Searching crystals that contain zirconium for a target density

Among 12 crystals that contain zirconium, which one has a density of 5.4 g/cm³, to within 0.2 g/cm³? Each candidate is calculated in turn with LDA, using VASP. Each candidate is listed below together with its mean atomic mass, which is known in advance.

\begin{tabular}{lr}
\hline
candidate & mean atomic mass (u) \\
\hline
ZrB2 (P6/mmm) & 37.61 \\
ZrF6 (Fm-3m) & 29.32 \\
ZrSi2 (Cmcm) & 49.13 \\
ZrCd (P4/nmm) & 101.82 \\
ZrRuAs (P-62m) & 89.07 \\
ZrOs3 (Cu3Au type) & 165.48 \\
Mg3Zr (Cu3Au type) & 41.03 \\
Zr2Al3 (Fdd2) & 52.68 \\
ZrAl2 (P6\_3/mmc) & 48.40 \\
ZrC (rock salt) & 51.62 \\
Zr3Ag (P4/mmm) & 95.39 \\
ZrBrN (Pmmn) & 61.71 \\
\hline
\end{tabular}

Previous work on crystals that contain zirconium shows that a higher mean atomic mass mostly comes with a higher density, which gives us a sensible order in which to try the candidates.

For Mg3Zr, the first candidate, the calculated density is 3.3 g/cm³. Too low. A higher mean atomic mass should help, so ZrBrN is next, with a mean atomic mass of 61.71 u. It gives 5.0 g/cm³. The value lies below the target, and the next choice is therefore ZrRuAs, with a higher mean atomic mass of 89.07 u. Its result is 9.3 g/cm³. After three runs, the search stops without a match. Judging by the results so far and the rule that guided the search, the crystal we want should have a mean atomic mass between 61.71 u and 89.07 u, but none of the untried candidates falls in that range. The closest result was that of ZrBrN, at 5.0 g/cm³.